Which of the crystals of space group Im-3m has the wanted elastic constant C44

Target: an elastic constant C44 of 76.4 GPa, within 5.0 GPa, among 13 crystals of space group Im-3m. Candidates are computed in turn with PET-OMat-S in UPET.

Each candidate's mean nearest-neighbour distance, taken from earlier calculations:

```
candidate	mean nearest-neighbour distance (Å)
FeAu7	2.8334
Hf4Pt7Ge6	2.6833
Ag5W3	2.8030
In7Mo	3.1550
MnGa4Ir3	2.6226
Zn4CuRe3	2.6304
Y3ScHg4	3.1872
Mn7Co	2.4590
HfGa4	2.7006
V3Mo5	2.6806
CoW7	2.7273
MnFe4Co3	2.4514
Cd7Pd3	2.8022
```

The choice is guided by earlier results for crystals of space group Im-3m: a larger mean nearest-neighbour distance has mostly come with a lower elastic constant C44. The first candidate, Cd7Pd3, gives 3.4 GPa. The result is too low. Next comes Mn7Co, whose mean nearest-neighbour distance is smaller (2.4590 Å). It gives 109.3 GPa. A straight line through the two latest results reaches the target at a mean nearest-neighbour distance of about 2.5656 Å. Next is MnGa4Ir3, the closest left at 2.6226 Å, giving 79.6 GPa. With this result the search has found its crystal, after three runs.